Selecting a crystal from crystals of space group Cm that contain selenium by its Debye temperature

Among 13 crystals of space group Cm that contain selenium, I look for one whose Debye temperature is 200 K within 6 K. Each candidate gets its own PET-MAD-S 1.6 calculation in UPET. The volume per atom of each candidate is known from earlier calculations and is listed below.

| candidate | volume per atom (Å³) |
|---|---|
| Zn4TeSe3 | 24.2 |
| Mg6Te5Se | 32.4 |
| GeSnTeSe | 28.4 |
| SnPb5Se3S3 | 27.8 |
| Ga4Te2SeS3 | 26.7 |
| Zn3Al3Sb2AsSe3 | 25.1 |
| Pt2TeSe2S | 22.6 |
| Cd10Te8SeS | 33.5 |
| Mg2ZnCdSe4 | 25.9 |
| Hg4Te2SeS | 31.6 |
| Cd3HgPb2Te4Se2 | 33.6 |
| Mg2ZnSeS2 | 22.7 |
| ZnHg2SeS2 | 24.8 |

The choice follows what earlier results show for crystals of space group Cm that contain selenium, namely that the Debye temperature tends to fall as the volume per atom rises.

For Zn3Al3Sb2AsSe3, the first candidate, the Debye temperature comes out as 289 K.

Above the target. A crystal with a larger volume per atom comes next, Hg4Te2SeS with 31.6 Å³, giving 134 K.

Linear estimate from the last two runs: a volume per atom of about 28.8 Å³. Of those left, GeSnTeSe (28.4 Å³) is nearest and gives 189 K.

From the last two results, a linear estimate puts the target at a volume per atom of about 27.8 Å³. Among the remaining crystals, SnPb5Se3S3 is closest with 27.8 Å³. It gives 197 K.

So the answer is SnPb5Se3S3, with 197 K, reached after four runs.